The question: which of 13 crystals of three elements has a band gap of 2.381 eV, within 0.090 eV? We calculate the band gap with PBEsol in SIESTA 5.4.2, one candidate at a time.

The mean atomic mass is already known for every candidate, as listed below.

\begin{tabular}{lrr}
\hline
candidate & structure & mean atomic mass (u) \\
\hline
BiSbSe4 & Cmmm & 107.8 \\
AgSnF6 & P-1 & 42.6 \\
Cd8Te3Se5 & Cm & 104.8 \\
CuPd2Sn & P4/mmm & 98.8 \\
Cd2SeS & I-42d & 84.0 \\
LaRh2Ge2 & I4/mmm & 98.0 \\
NaNO2 & Imm2 & 17.2 \\
LaSb3O9 & C222\_1 & 49.9 \\
PdPtGe2 & Pmn2\_1 & 111.7 \\
KNO3 & R3m & 20.2 \\
NbNO & C2/m & 41.0 \\
Pb2TeSe & P-4m2 & 155.2 \\
RuMo2Si6 & P-3m1 & 51.3 \\
\hline
\end{tabular}

We can use a trend from earlier results. For crystals of three elements, the band gap is mostly smaller where the mean atomic mass is higher.

We begin with CuPd2Sn, which gives 0.000 eV. The value is too low. Going to a lower mean atomic mass, the next candidate is NaNO2 at 17.2 u, giving 2.324 eV. So this is the crystal we wanted, and the search ends here.